### Locating a crystal with a given substitution energy among gallium-doped crystals that contain sulfur

Using the unnamed code with PBEsol, we calculate the substitution energy of 8 gallium-doped crystals that contain sulfur, one at a time, looking for a value of 0.783 eV within 0.080 eV.

Earlier calculations have already provided the change in volume per atom for all the candidates, which are listed here.

| candidate | crystal structure | defect | change in volume (%) |
|---|---|---|---|
| Zn3CdSO3 | Pm | Ga-doped, +1.5% biaxial strain in the (001) plane, cell of 32 atoms | -1.5 |
| FeCu2SnS4 | Fmm2 | Ga-doped, cell of 32 atoms | -1.6 |
| CoSbS | Pmn2_1 | Ga-doped, cell of 24 atoms | 3.9 |
| Ag2GeS3 | Cmc2_1 | Ga-doped, cell of 36 atoms | -0.4 |
| SiSnSe2S2 | C2 | Ga-doped, +3% biaxial strain in the (001) plane, cell of 30 atoms | -0.3 |
| Cd4TeS3 | R-3m | Ga-doped, cell of 32 atoms | -0.7 |
| CuSbS2 | Pnma | Ga-doped, cell of 32 atoms | 0.1 |
| Cu2ZnSnS4 | I-4 | Ga-doped, cell of 40 atoms | 2.3 |

Previous work on gallium-doped crystals that contain sulfur shows that a larger change in volume per atom mostly comes with a higher substitution energy, which gives us a sensible order in which to try the candidates.

The first candidate is Ga-doped CoSbS, whose substitution energy comes out at 1.446 eV.

The result is above the target, so we move to a crystal with a smaller change in volume per atom. We choose Ga-doped Cu2ZnSnS4 (2.3 %), which gives 0.816 eV.

The target of 0.783 eV is met within the tolerance, so this is the crystal we wanted.